**Finding the pressure that gives AlRuBi2O6 (Fm-3m) a chosen change in volume per atom**

For AlRuBi2O6 (Fm-3m), we look for the pressure at which the change in volume per atom comes to −1.105 %, within 0.100 %. Each run is a calculation with PET-OMat-S in UPET 0.3.1. Calculations are available only at the following settings: 2, 4, 6 and 8 GPa.

The search begins at 6 GPa, where the result is −3.025 %.

The value is too low. Since one run cannot tell us in which direction to move, we try a second setting, 4 GPa, and obtain −2.083 %.

From a straight line through the two most recent results, the target lies at about 1.9 GPa. So the next run is at 2 GPa, the nearest available setting. It gives −1.078 %.

This lies close enough to the target, and we stop here.